A crystal with a density of 12.3 g/cm³, within a tolerance of 0.4 g/cm³, is sought among 14 crystals of three elements. Calculations are performed one crystal at a time, with r2SCAN in GPAW 26.7.0.

For guidance, the mean atomic mass of every candidate, known in advance, is tabulated below.

```
candidate,mean atomic mass (u)
Ru4Si3C (R3),63
AuBiSe2 (R-3m),141
Mn2WSn (Heusler),103
TaSi2C3 (I-4m2),46
Sn2Bi2O7 (Fd-3m),70
MgSnP2 (R3m),51
Al2Cu5Pt (R-3m),71
Ge3Sn2Pb7 (P3m1),159
GePb4C (P3m1),152
Cd3PbTe4 (Pm-3m),132
K4HgP2 (R-3m),60
Si2GeSn (Cm),62
Ba3SeO2 (P-3m1),87
Pt4Bi5P3 (R3),160
```

In earlier results for crystals of three elements, the mean atomic mass and the density mostly rise together: a higher mean atomic mass goes with a higher density. This trend is used in selecting the next candidate.

The search begins with AuBiSe2, giving 9.6 g/cm³.

Being below the target, the result points to a higher mean atomic mass. For Pt4Bi5P3 (mean atomic mass 160 u), the calculation gave 12.2 g/cm³.

The result lies within the tolerance, and the crystal is taken as the one that was looked for.